A crystal with a chosen Debye temperature from among crystals of four elements

Among 10 crystals of four elements, we look for a Debye temperature of 125 K, allowing 10 K. Candidates are calculated one after another with PET-OMat-S in UPET.

Earlier calculations give the volume per atom of each candidate, listed below.

| candidate | volume per atom (Å³) |
|---|---|
| AlIn2As2P5 (R3m) | 23.8 |
| Ti2V2PdSi3 (Pm) | 14.7 |
| AlInSbAs (P3m1) | 29.7 |
| ScAl2In2N5 (C2/m) | 11.0 |
| Mn2GaAgSe4 (I-42m) | 25.6 |
| Co2PdIrGe4 (Pm) | 14.9 |
| Cd5Hg2TeS6 (R3m) | 27.7 |
| NbGaCS (R3m) | 14.1 |
| TaVMoP3 (P3m1) | 14.6 |
| Cs3K9In2As6 (Pm) | 36.6 |

Since earlier results for crystals of four elements mostly pair a larger volume per atom with a lower Debye temperature, we choose candidates accordingly.

The first candidate is TaVMoP3, with a Debye temperature of 529 K.

To bring the value down, the search moves to a larger volume per atom and takes AlInSbAs (29.7 Å³), which gives 251 K.

A straight line through the last two results puts the target at a volume per atom of about 36.5 Å³. The closest remaining candidate is Cs3K9In2As6 (36.6 Å³), which gives 128 K.

This crystal fits the search, and no further candidates need to be checked.